# Target mean nearest-neighbour distance of Ba4ZrHfTi2O12 (I4/mmm) and the biaxial strain in the (001) plane that yields it

We search for the biaxial strain in the (001) plane at which the mean nearest-neighbour distance of Ba4ZrHfTi2O12 (I4/mmm) reaches 2.183 Å within 0.001 Å, using PBEsol calculations in VASP 6.6.1. The available settings are limited to -0.5, 0, +0.5 and +1 %.

The first run, at +1 %, gives 2.187 Å.

We know that stretching a crystal usually moves its atoms apart. As the present value is too high, the search continues with +0.5 % and obtains 2.183 Å. This value is within the tolerance, which ends the search.